### Setting the volume per atom of CsI (CsCl type) by varying the share of Cs replaced by Rb

To find out at which share of Cs replaced by Rb the volume per atom of CsI (CsCl type) equals 41.293 Å³ to within 0.200 Å³, a series of PET-OMAD-S calculations was run in UPET 0.3.1. Only the settings 0, 33.3, 66.7 and 100 % were available for the runs.

The first run, at 33.3 %, gives 44.223 Å³. Since the value is too high and a single run cannot tell which direction to move in, a second run at 100 % was needed, and it gives 41.236 Å³.

This value is sufficiently close to the target, and so no further runs were needed. If one interpolates between the runs, the value of exactly 41.293 Å³ would lie at about 98.7 %.